### Dependence of the mean nearest-neighbour distance of Hf4CoP (P4/mcc) on strain along [001] under uniaxial stress

For Hf4CoP (P4/mcc), the strain along [001] under uniaxial stress is varied until the mean nearest-neighbour distance lies within 0.0008 Å of 2.6580 Å. The mean nearest-neighbour distance at each setting is calculated with r2SCAN in VASP. Runs are available only at -2.25, -1.5, -0.75 and 0 %.

We begin at 0 % and obtain 2.6675 Å. The result so far is too high. Since stretching a crystal usually moves its atoms apart, the next run uses −1.5 %, which gives 2.6582 Å. The search is complete after two runs, since this value is within the tolerance.